## Adjusting biaxial strain in the (001) plane to reach a target density for WO3 (P4/ncc)

This search looks for the biaxial strain in the (001) plane at which the density of WO3 (P4/ncc) equals 6.965 g/cm³ within 0.020 g/cm³. Each run is a PBEsol calculation in the unnamed code. The available settings are 0, +1.2, +2.4 and +3.6 %. I cannot run the calculation at any other value.

My first run is at +3.6 % and gives 6.737 g/cm³. So far the result has been too low. Stretching a crystal usually lowers its density, which is why I chose +2.4 % for the next run. The result was 6.840 g/cm³. The straight line through the last two results crosses the target at about +0.9 %. At the nearest setting, +1.2 %, I get 6.952 g/cm³. The search is complete after three runs, as the result falls within the tolerance.